We want to know at what thickness of a film with (111) faces the minimum direct gap of Rb2PdCl6 (Fm-3m) comes to 1.56 eV, give or take 0.01 eV. To find out, we run r2SCAN in VASP. Calculations are limited to this set: 5.7, 11.4, 17.1 and 22.8 Å.

We start at 22.8 Å and get 1.52 eV. The first run used the setting at one end of the range, and its result was too low. That leaves only the settings on one side, so the next run uses 11.4 Å, which gives 1.63 eV.

The runs at 11.4 Å and 22.8 Å bracket the target. We go to 17.1 Å, between them, and get 1.56 eV. The result lies within the tolerance, which completes the search.